Our goal was a volume per atom of 18.48 Å³, within 0.01 Å³, for Ga2Cd3Pt3 (Pmm2). The question was which strain along [001] under uniaxial stress gave this, and we found out by calculation with PBE in GPAW. We restricted ourselves to -0.8, 0, +0.8 and +1.6 %, because no calculations could be carried out at any other setting.

We started at +1.6 % and got 18.64 Å³.

At this point the value was too high. We knew that stretching a crystal usually gives it more volume, so we chose 0 % as the next setting, on the side that this pointed to. It gave 18.53 Å³.

Using a linear estimate from the last two runs, we expected the target at about -0.73 %. The run at -0.8 %, the nearest available setting, gave 18.48 Å³.

That result fell within the tolerance of the target, and we ended the search after three runs.